## Finding the biaxial strain in the (010) plane that gives MgZnO2 (Pmmn) a target minimum direct gap

We determine, through calculations with PBE+D3(BJ) in Quantum ESPRESSO, the biaxial strain in the (010) plane at which the minimum direct gap of MgZnO2 (Pmmn) equals 2.999 eV within 0.010 eV. All structures had previously been relaxed with PBEsol, a different method from the one used for the properties. Runs were possible at -2, -1, 0, +1 and +2 % and at no other settings, which limits the question to these points.

We begin at 0 %, which yields 2.953 eV.

That value falls short of the target, but one run alone does not tell which way to move, so we add a run at +1 %, which gives 2.901 eV.

A straight line through the last two runs reaches the target at about -0.9 %. The nearest available setting is -1 %, which gives 3.000 eV.

That is close enough to the target of 2.999 eV, and the search is complete after three runs.

Each run described in this section appears in the table below, arranged in the order in which it was made.

| strain (%) | minimum direct gap (eV) |
|---|---|
| 0 | 2.953 |
| 1 | 2.901 |
| -1 | 3.000 |